We search 13 crystals of space group P-43m for a minimum optical phonon frequency of 470.3 cm⁻¹, allowing a tolerance of 6.0 cm⁻¹. Each candidate is treated individually with UPET at the PET-OMAD-S level. For each candidate, the bulk modulus has been determined in earlier calculations. These values are collected below.

```
candidate,bulk modulus (GPa)
In4AsP3,61.9
B4PN3,280.0
Al4AsP3,78.5
Cs4TiSe4,12.8
In3BSb4,51.6
Mg3ZnSe4,49.4
Na2Cd3Te4,28.7
K4TiSe4,16.8
Si5Ge3,79.6
In4SbP3,56.7
Na3LiI4,10.9
GaB3P4,135.8
Rb4TiSe4,15.2
```

For crystals of space group P-43m, prior data suggest that the bulk modulus and the minimum optical phonon frequency rise together: a higher bulk modulus mostly coincides with a higher minimum optical phonon frequency. This relation is used to guide the search. The first candidate is Mg3ZnSe4, with a calculated minimum optical phonon frequency of 65.0 cm⁻¹. The value lies below the target. The next candidate, B4PN3, has a higher bulk modulus of 280.0 GPa and gives 467.5 cm⁻¹. This crystal is therefore the one sought, and the search ends after two runs.